Using PBE in VASP, we calculate the volume per atom of 10 crystals of space group P3m1 one at a time until one comes to 23.50 Å³, within 0.70 Å³. The mean atomic mass needs no new calculation. The values for all candidates are these:

```
candidate,mean atomic mass (u)
AlIn2BiP2,88
MgSiN2,20
LuScBi2O6,73
Ti3Mo3CN5,43
Y2MgAu2Sn,119
ZnIn6SiN8,56
Si7Sn5,66
Zn2CdCuO4,46
GaAl3As4,56
Hg8Te3SeS4,137
```

Within crystals of space group P3m1, earlier results show the mean atomic masses and volumes per atom mostly rising together, with a higher mean atomic mass usually meaning a larger volume per atom. This is what guides our choice. We start with LuScBi2O6, which gives 14.04 Å³. That is too low, so next comes a crystal with a higher mean atomic mass: Y2MgAu2Sn, whose mean atomic mass is 119 u. It gives 23.92 Å³. The value agrees with the target within the tolerance, and the search is complete after two runs.